# How the biaxial strain in the (0001) plane controls the mean nearest-neighbour distance of Hf3Se5S (R3)

The task is to find the biaxial strain in the (0001) plane at which Hf3Se5S (R3) has a mean nearest-neighbour distance of 2.600 Å, to within 0.001 Å, using calculations with r2SCAN+D3(BJ) in VASP 6.6.1. The calculations in this exercise can only be run at the following settings: -1, -0.5, 0, +0.5 and +1 %.

At +1 %, where we start, the calculation gives 2.611 Å. Our current result is too high, and we know that stretching a crystal usually moves its atoms apart. This tells us which side of the range to search, and the next run, with +0.5 %, gives 2.607 Å. Fitting a straight line through the last two runs, we expect the target at about -0.38 %, so the next run is at -0.5 %, the nearest possible setting. It gives 2.600 Å. This result is within the tolerance, which completes the search.